# Finding the biaxial strain in the (001) plane that gives Al2GaN3 (Cmc2_1) a target volume per atom

For Al2GaN3 (Cmc2_1), find the biaxial strain in the (001) plane that gives a volume per atom of 10.78 Å³, to within 0.02 Å³. You compute each setting with PBEsol in the unnamed code. Only the settings -2.4, -1.6, -0.8 and 0 % are available for runs.

At -0.8 %, the first calculation yields 10.64 Å³. The current value is too low. From physics we know that stretching a crystal usually gives it more volume, so 0 % is the sensible next choice. It yields 10.77 Å³. The value is within the tolerance, and the search ends after two runs.